## Exercise: a search through crystals that contain carbon for a chosen mean nearest-neighbour distance

In this exercise, we search 12 crystals that contain carbon for one with a mean nearest-neighbour distance of 2.1827 Å, to within 0.0200 Å. Each candidate is calculated separately with SCAN in GPAW.

We already know the mean atomic mass of all candidates. They are listed below.

| candidate | mean atomic mass (u) |
|---|---|
| Si4Ge3C (P-43m) | 42.8 |
| WC (zinc blende) | 97.9 |
| HfSiC2 (P-4m2) | 57.6 |
| GeSiC2 (R3m) | 31.2 |
| Si4GeC3 (P-43m) | 27.6 |
| CaC2 (I4/mmm) | 21.4 |
| SnC (wurtzite) | 65.4 |
| B2CS (I-42d) | 16.4 |
| SnC (zinc blende) | 65.4 |
| ZrHf2CN2 (Pm) | 81.4 |
| Si5Ge4SnC2 (Cm) | 47.8 |
| Si7C (P-43m) | 26.1 |

Earlier results tell us something useful here: among crystals that contain carbon, the mean nearest-neighbour distance is mostly larger when the mean atomic mass is higher. The choice of candidates follows this trend.

For GeSiC2, our first candidate, the calculation gives 1.7704 Å. Too low. Next is ZrHf2CN2, whose mean atomic mass is higher, at 81.4 u. Its result is 2.2611 Å. That is too high, so the next candidate should have a lower mean atomic mass: SnC (wurtzite), with 65.4 u. It gives 2.1778 Å. This lies within the tolerance of the target, so we have found our crystal.